Target: an effective hole mass of 1.90 mₑ for La3NbO7 (Cmcm), within 0.05 mₑ. The setting varied is share of La replaced by Y, and each run is carried out with PBE in VASP 6.6.1. All structures were first relaxed with r2SCAN and then used unchanged in the calculations. The workflow supports runs at the following settings only: 33.3, 50, 83.3 and 100 %.

The search begins with a run at 33.3 %. The result is 1.72 mₑ. With the first run at the limit of the range giving too low a value, the remaining settings all lie on one side of it. Of these, 50 % is taken next. The result is 1.76 mₑ.

Since the value has moved towards the target but not reached it, 83.3 % is tried next, with a result of 1.99 mₑ. Neither 50 % nor 83.3 % gives a result within the tolerance, although the target of 1.90 mₑ lies between their values and no setting exists between them. The best available is 83.3 % with 1.99 mₑ. By straight-line interpolation, the target would be reached at about 70 %.

A complete list of the runs, in chronological order, is given below.

| share replaced (%) | hole mass (mₑ) |
|---|---|
| 33.3 | 1.72 |
| 50 | 1.76 |
| 83.3 | 1.99 |